Using SevenNet-0 in SevenNet, I went through 11 crystals of space group C2/m that contain tungsten one at a time to find one with a Young's modulus of 86 GPa, allowing 9 GPa.

The volume per atom of each candidate was already known from earlier calculations:

```
candidate  volume per atom (Å³)
Nb2W3                    16.940
ReW7                     16.075
Hf2NbWC4                 11.674
Zr2V2WMo                 17.650
Hf2VWC4                  11.080
ZrAlW2C4                 11.057
Hf2TiWC4                 11.388
WMo3N4                   10.241
Cr5W2                    13.057
Hf2TaWC4                 11.620
Cr2WB3                    9.239
```

Earlier results for crystals of space group C2/m that contain tungsten showed that those with a larger volume per atom mostly had a lower Young's modulus, so I used that to guide the choice.

My first pick was Cr2WB3, with a result of 241 GPa.

That was too high, so I took a crystal with a larger volume per atom next: Hf2NbWC4, with a volume per atom of 11.674 Å³. It gave 296 GPa.

The step to Hf2NbWC4 led away from the target, against expectation, so the volume per atom did not tell the whole story. The search continued. Since the value was too high, I went for Nb2W3, with a larger volume per atom of 16.940 Å³. It came out at 92 GPa.

Since that was close enough to 86 GPa, this crystal was the one sought.